It is to be determined which of 15 crystals of three elements reaches a density of 5.865 g/cm³, with a tolerance of 0.200 g/cm³. The calculations are run one candidate at a time in VASP 6.6.1, with PBE. Known values of mean atomic mass for all candidates are given in the following table.

```
candidate,structure,mean atomic mass (u)
Mg6Se5S,P3m1,48
NbCrO4,Cmmm,35
Fe2AsP,P-6m2,54
Ga3InN4,Pmc2_1,48
Mg3Cd2O5,R-3m,38
CoAgO2,P6_3mc,50
AlInBi2,Pmmm,140
FeNiB2,I-4m2,34
Na2PtO6,R-3,37
Zr5SiN6,C2/m,47
CdHgS2,Pmm2,94
Al3NiCu2,P-3m1,44
Sc2Pt3Si2,Pbam,104
ZrWTe8,P422,130
Co4GeBi,P-6m2,86
```

The candidates were chosen with the help of a trend seen in earlier results for crystals of three elements: where the mean atomic mass is higher, the density is mostly higher as well. For Sc2Pt3Si2, the first candidate, a density of 10.649 g/cm³ is calculated. With the result above the target, NbCrO4 is calculated next, as its mean atomic mass of 35 u is lower. This yields 5.255 g/cm³. The linear estimate from the last two results is a mean atomic mass of about 43 u. The remaining candidate nearest to that is Al3NiCu2, at 44 u, and it gave 5.744 g/cm³. Since the result lies within the tolerance of the target, the search among the crystals is ended here, after three runs.